**A crystal with the wanted Young's modulus among crystals of space group Pm**

Among 14 crystals of space group Pm, I look for one with a Young's modulus of 150 GPa, within 6 GPa, calculating one candidate at a time with PBEsol in the unnamed plane-wave code. Here is the volume per atom for each candidate, as known from earlier calculations.

```
candidate	volume per atom (Å³)
Si3Ge2PbN8	11.9
Si7Ge	20.3
MgZn2CdTe4	30.8
MgZnCd2TeS3	24.9
Mg4ZnCdO6	10.1
Si5Ge3SnC3	16.2
SbAs3	23.3
HfSi4GeN8	11.7
Al2Cu2S3O	14.9
Ba4Cl5F3	24.7
InCuSeS	22.4
La2BrCl5	26.5
Si7C	17.2
MgGa2SnN4	12.6
```

The choice follows a trend from earlier results for crystals of space group Pm: a larger volume per atom mostly comes with a lower Young's modulus.

My first calculation is for SbAs3 and gives 74 GPa.

That is too low, so I take a crystal with a smaller volume per atom next: Si5Ge3SnC3, whose volume per atom is 16.2 Å³. It gives 153 GPa.

This lies within the tolerance, so the search ends with this crystal after two runs.